## Screening crystals of space group Pm-3m by maximum atomic spin moment

This search covers 13 crystals of space group Pm-3m. The target is a maximum atomic spin moment of 3.119 μB, within 0.100 μB. We run r2SCAN in VASP for one candidate at a time.

We already know the volume per atom of every candidate from earlier calculations:

| candidate | volume per atom (Å³) |
|---|---|
| Ni4N | 10.1 |
| NdB6 | 10.2 |
| Mg3NiO4 | 9.1 |
| EuB6 | 10.2 |
| Mn3AlC | 12.4 |
| Fe3PdN | 11.4 |
| Mg3FeO4 | 9.4 |
| ScMn3S4 | 17.6 |
| Mn4Co8Pb3Sb | 13.8 |
| Mn4Co8PbSb3 | 13.5 |
| Ti3CrN4 | 9.4 |
| Fe3NiN | 10.7 |
| MnAlCo2 | 11.5 |

Which candidate comes next? For crystals of space group Pm-3m, earlier results help. A larger volume per atom there mostly means a larger maximum atomic spin moment.

Candidate 1 is Ti3CrN4. We get a maximum atomic spin moment of 2.662 μB.

This falls short. We try NdB6, with a larger volume per atom of 10.2 Å³. It gives 3.117 μB.

So this crystal is the one we wanted. We stop.